The target is an electron affinity of 4.247 eV for CdS (wurtzite), within 0.030 eV, and the setting to be found is the thickness of a film with (11-20) faces. All runs use PBE in VASP 6.6.1. Calculations can be run only at the following settings: 4.2, 6.3, 8.4 and 10.5 Å.

A first run at 6.3 Å gives 4.066 eV. The result is too low. To see which way to move, a second run is made at 4.2 Å, giving 3.798 eV. The value moved away from the target, so the search continues on the other side, at 10.5 Å. It gives 4.326 eV. The target lies between the results at 6.3 Å and 10.5 Å, so the next run is at 8.4 Å, between them. It gives 4.255 eV. That result is close enough to 4.247 eV, and the search stops.